# Maximum zone-centre phonon frequency without LO shift of AlGaIn2AsP3 (Pmm2) as a function of pressure

The pressure at which AlGaIn2AsP3 (Pmm2) attains a maximum zone-centre phonon frequency without LO shift of 401.1 cm⁻¹, within 1.0 cm⁻¹, is sought through calculations with r2SCAN in the unnamed plane-wave code. Values exist only at 0, 1, 2 and 3 GPa, with no intermediate settings.

Run one, at 0 GPa, gives 393.5 cm⁻¹. A value below the target at the outermost setting leaves settings on one side only. The next, 1 GPa, yields 401.5 cm⁻¹. This is within the tolerance of the target, and the search ends. Interpolation between the runs places the exact value of 401.1 cm⁻¹ at about 0.95 GPa.